The question is which pressure brings the density of Mo (bcc) to 10.76 g/cm³, with a tolerance of 0.04 g/cm³. It is answered with LDA calculations in the unnamed code. Only the following settings can be computed: -2, -1, 0, 0.9, 2.1, 4.5, 9, 15 and 22.5 GPa.

The search begins at 0 GPa, which gives 10.58 g/cm³. The next run uses 9 GPa and gives 10.89 g/cm³. It was chosen because the value so far is too low and pressure raises the density. The last two runs define a straight line that meets the target at about 5.23 GPa. Running at the nearest available setting, 4.5 GPa, gives 10.74 g/cm³. This run is within the tolerance. No further settings are tried.